### Setting the volume per atom of LuAuGe (P6_3mc) by adjustment of the biaxial strain in the (0001) plane

To find the biaxial strain in the (0001) plane that brings the volume per atom of LuAuGe (P6_3mc) to 20.7 Å³ within 0.1 Å³, a series of PET-OMAD-S calculations was run in UPET. Calculations are, however, available only at 0, +1.5, +3 and +4.5 %, so the answer must be drawn from these settings alone.

Starting at +1.5 %, one obtains 19.9 Å³.

Because stretching a crystal usually gives it more volume, a value that is too low indicates which side of the range to explore. The next run, at +3 %, yields 20.3 Å³.

On a linear estimate, the target should be met at approximately +4.5 %. The closest setting on offer is +4.5 %, and there the result is 20.7 Å³.

The target of 20.7 Å³ is thereby met to within the tolerance, and the search stops here.